### Locating the strain along [100] under uniaxial stress that yields the required density in Al7Ga2As6P3 (Cm)

The aim is to find the strain along [100] under uniaxial stress at which the density of Al7Ga2As6P3 (Cm) reaches 3.65 g/cm³, to within 0.01 g/cm³. This is determined from calculations with PET-OMAD-S in UPET. Calculations are available only at -4.5, -3, -1.5 and 0 %.

The search begins at -3 %, which gives 3.70 g/cm³.
At this stage the result is too high. It is known that stretching a crystal usually lowers its density, so the search moved to 0 %, which gave 3.65 g/cm³.
The result is within the tolerance, and no further runs are needed.